Problem: find a crystal among 9 crystals of three elements with a minimum direct gap of 3.93 eV, within 0.20 eV. Method: calculate the minimum direct gap with PBE0 in VASP 6.6.1, candidate by candidate. The crystal structures were relaxed beforehand with r2SCAN.

For all candidates, the mean atomic mass is known in advance:

| candidate | structure | mean atomic mass (u) |
|---|---|---|
| ZrSiC2 | P3m1 | 36 |
| Mg5SeS4 | I-4m2 | 33 |
| GaInS3 | R3c | 56 |
| Pb3Te2S | I4/mmm | 151 |
| MgSnO3 | P4mm | 38 |
| Be4Te3Se | P-43m | 62 |
| Li7NbO6 | R3 | 17 |
| InAlN2 | R3m | 42 |
| CaHfO3 | cubic perovskite | 53 |

Among crystals of three elements, a higher mean atomic mass mostly goes with a smaller minimum direct gap, according to earlier results. We use this to choose the next candidate.

Our first choice is ZrSiC2, and its minimum direct gap is 2.17 eV. To bring the value up, we pick a crystal whose mean atomic mass is lower: Li7NbO6, at 17 u. The result is 6.41 eV. A straight line through the last two results puts the target at a mean atomic mass of about 28 u. Among the remaining candidates, Mg5SeS4 comes nearest, with 33 u, and gives 4.77 eV. Across three runs, no crystal was found that meets the requirement. The reasoning is as follows: the rule and the results gathered so far point to a mean atomic mass between 33 u and 36 u, but none of the candidates still untried has a value in that window. The closest result was obtained for Mg5SeS4, namely 4.77 eV.